### Finding the pressure that gives CsScTl2F6 (I4/m) a chosen density

I tried to determine the pressure at which CsScTl2F6 (I4/m) reaches a density of 6.4 g/cm³, allowing a deviation of 0.1 g/cm³. All runs were done with PBEsol in VASP. Only 0, 2, 4 and 8 GPa could be used as settings in my runs.

I started at 0 GPa and got 5.9 g/cm³. Because pressure raises the density, and my value was too low, I tried 4 GPa next and obtained 6.4 g/cm³. At 4 GPa I got 6.4 g/cm³, which meets the target, so the search ended here after two runs.